## Finding a target effective hole mass among crystals of four elements

The task is to find, among 8 crystals of four elements, one with an effective hole mass of 0.779 mₑ, to within 0.040 mₑ. Each candidate is calculated separately with vdW-DF-cx in SIESTA. All structures were first relaxed with rVV10. Only then were the listed properties calculated, with a different method. Earlier calculations give the band gap for every candidate, as listed below.

```
candidate,structure,band gap (eV)
Sc2GeTe2S2,R3m,0.434
Sc3GeSbS7,P3m1,1.226
GeBi2Te2S2,R3m,0.462
Y3GeSbS7,P3m1,1.120
GeBi2Sb2S7,P3m1,0.499
In3GeSbS7,P3m1,0.506
NbPb2SbO6,Pmm2,0.665
GeAs2Te2S2,R3m,0.331
```

To choose among the candidates, we use what earlier results for crystals of four elements show: a larger band gap mostly comes with a larger effective hole mass.

The search starts with Sc2GeTe2S2, which gives 0.285 mₑ.

That is too low, so the next candidate has a larger band gap: NbPb2SbO6, with 0.665 eV. It gives 1.338 mₑ.

A linear estimate from the last two results places the target near a band gap of 0.542 eV. The closest remaining candidate is In3GeSbS7, at 0.506 eV. It gives 0.752 mₑ.

This crystal is the one that was looked for, so the search ends here.